Surface energy screening across films with (110) faces that contain molybdenum

Target: surface energy equal to 3.0 J/m² within 0.1 J/m², among 11 films with (110) faces that contain molybdenum. Method PET-OMat-S, code UPET 0.3.1, one candidate per run.

The mean nearest-neighbour distance of each candidate is known from earlier calculations:

| candidate | crystal structure | film | mean nearest-neighbour distance (Å) |
|---|---|---|---|
| ReMoTe2S2(110) | Imm2 | 10.1 Å | 2.48 |
| MoSiGe(110) | I4mm | 11.5 Å | 2.59 |
| W6Mo(110) | C2/m | 8.6 Å | 2.64 |
| TiNb2Mo3(110) | P4/mmm | 6.7 Å | 2.71 |
| Mo(110) | bcc | 4.4 Å | 2.56 |
| IrMo(110) | Pmma | 8.2 Å | 2.62 |
| Ti3Co2Mo(110) | Fmm2 | 4.3 Å | 2.34 |
| WMo2(110) | I4/mmm | 8.9 Å | 2.66 |
| WMoSi2Ge2(110) | C2/m | 9.0 Å | 2.59 |
| WMo(110) | Cmme | 9.0 Å | 2.60 |
| MoAs2(110) | C2/m | 6.1 Å | 2.57 |

For films with (110) faces that contain molybdenum, previous results show a trend: larger mean nearest-neighbour distance, mostly higher surface energy. The choice of candidates follows it. I started with W6Mo(110). Result: 3.4 J/m². The result is too high. MoSiGe(110), whose mean nearest-neighbour distance is 2.59 Å and so smaller, gives 1.7 J/m². A straight line through the last two results puts the target at a mean nearest-neighbour distance of about 2.63 Å. The closest remaining candidate is IrMo(110) (2.62 Å), which gives 2.9 J/m². This crystal meets the target within the tolerance. Total: three runs.